Among 11 phosphorus-doped crystals, one with a substitution energy of 6.908 eV, within 0.100 eV, was sought. Each candidate was calculated in turn with r2SCAN in VASP. The change in volume per atom of each candidate was known from earlier calculations and is listed below.

```
candidate  crystal structure                     defect  change in volume (%)
ZrHfGe2S2               P4mm  P-doped, cell of 24 atoms                   0.1
Si2Ge                   P3m1  P-doped, cell of 24 atoms                  −0.9
Al4SbAs3               P-43m  P-doped, cell of 32 atoms                  −2.4
SiGe3                  P-6m2  P-doped, cell of 32 atoms                  −0.6
SiCO4                 I4_1md  P-doped, cell of 24 atoms                   3.6
Si4Ge                     Cm  P-doped, cell of 30 atoms                  −0.8
Ta4N5                   I4/m  P-doped, cell of 36 atoms                   2.9
SiGe                    R-3m  P-doped, cell of 32 atoms                  −0.8
Si5Ge9                   R3m  P-doped, cell of 42 atoms                  −0.3
Zr3TiN4               P4/mmm  P-doped, cell of 32 atoms                   3.5
Si5Ge2C3                  Cm  P-doped, cell of 30 atoms                  −0.3
```

For phosphorus-doped crystals, earlier results indicated that the substitution energy is mostly higher where the change in volume per atom is larger. This was used to pick candidates. The first candidate was P-doped Si4Ge, with a substitution energy of 0.387 eV. This was too low, so a crystal with a larger change in volume per atom came next: P-doped SiCO4, with a change in volume per atom of 3.6 %. It gave 6.963 eV. After two runs, P-doped SiCO4 gave 6.963 eV, which met the target.